The target is a formation energy of -0.7928 eV/atom, within 0.0600 eV/atom. The candidates are 14 crystals that contain ruthenium. Each is calculated in turn with LDA in SIESTA. The table gives the volume per atom for each candidate. These values come from earlier calculations.

```
candidate,volume per atom (Å³)
Hf3CoRu2B3 (Amm2),12.050
NiRu2Si6 (Immm),13.885
TiAl3Ru2 (Pmmm),13.794
NiRuGe (P6_3/mmc),12.540
PtRuSiGe (Pmn2_1),14.461
Hf2Ru3N5 (I4/mmm),10.152
Sr2TiRuO6 (P4/mmm),11.538
TaCoNiRu (Pmmm),12.333
IrRuO4 (I4_1md),10.155
RhRu2 (CdI2 type),13.240
ZrRuN2 (C2/m),10.272
TaCoRhRu (Pmmm),13.157
Ni3RuSi8 (P4/mmm),13.239
NiRuSi4 (C2/m),13.499
```

We limit the rule to crystals that contain ruthenium. For these, earlier results show that a larger volume per atom mostly means a higher formation energy. The next candidate is chosen accordingly.

The first candidate is TaCoRhRu. Its formation energy comes out as -0.3604 eV/atom.

The result lies above the target. So we move to a smaller volume per atom. TaCoNiRu, with 12.333 Å³, gives -0.2978 eV/atom.

TaCoNiRu did not behave as expected. Its value moved away from the target. The volume per atom alone does not decide the result. We continue. Since the value is too high, Sr2TiRuO6 is chosen for its smaller volume per atom of 11.538 Å³. Its result is -3.0339 eV/atom.

Draw a straight line through the last two points. It meets the target near a volume per atom of 12.189 Å³. Hf3CoRu2B3 is closest, at 12.050 Å³, and yields -0.8070 eV/atom.

This crystal meets the target of -0.7928 eV/atom. The search stops here.